The question is at which biaxial strain in the (0001) plane the strain normal to the plane of Al2SbP (R3m) reaches −0.621 %, within 0.070 %. Calculations with MACE-MPA-0 in MACE answer it. Runs are available only at -1, -0.5, +0.5 and +1 %.

At −1 %, the first run gives 0.709 %. The last result was too high. The next setting was chosen on the side indicated by a known effect. That effect is that a crystal that is stretched in a plane usually gets thinner across it. With −0.5 %, the value is 0.349 %. The last two runs, joined by a straight line, point to about +0.85 %. The next run is at +1 %, the nearest setting. It gives −0.655 %. No further runs are needed. The tolerance is met.

The table below lists all runs described above, in the order in which they were made.

| strain (%) | normal strain (%) |
|---|---|
| −1 | 0.709 |
| −0.5 | 0.349 |
| 1 | −0.655 |